## Selection by density of states near the Fermi level within crystals of four elements

This section reports on a search among 10 crystals of four elements for one with a density of states near the Fermi level of 0.463 states/eV per atom, with a tolerance of 0.010 states/eV per atom. Each candidate is calculated in turn with PBE in CP2K.

The table below records the mean nearest-neighbour distance of the candidates, taken from earlier calculations.

| candidate | structure | mean nearest-neighbour distance (Å) |
|---|---|---|
| HfNiRuSi2 | I-4m2 | 2.4415 |
| ZrHfAlPt | F-43m | 2.8736 |
| CoNi2AgGe4 | Pm | 2.3983 |
| NiIrSiGe | Pmn2_1 | 2.4031 |
| ZrTi2WSi4 | Pm | 2.5070 |
| HfSi4Ge2C3 | I-4m2 | 2.0562 |
| CaZrSi2Sn2 | Imm2 | 2.7612 |
| InAgSn2O6 | I-42m | 2.1574 |
| Sr2HfRuO6 | P4/mmm | 2.1791 |
| SrTa2SnO6 | P4/mmm | 2.1865 |

Within crystals of four elements, earlier results suggest that the density of states near the Fermi level is mostly higher where the mean nearest-neighbour distance is larger. The candidates are chosen with this in mind.

The first candidate is InAgSn2O6, whose density of states near the Fermi level comes out as 0.066 states/eV per atom. As the value is too low, the search moved to a larger mean nearest-neighbour distance, taking CoNi2AgGe4 (2.3983 Å). The outcome was 0.387 states/eV per atom. Joining the last two results by a straight line gives a mean nearest-neighbour distance of about 2.4553 Å for the target. Among those left, HfNiRuSi2 (2.4415 Å) is nearest, and its result was 0.465 states/eV per atom. The result matches the target of 0.463 states/eV per atom, so this is the crystal that was looked for.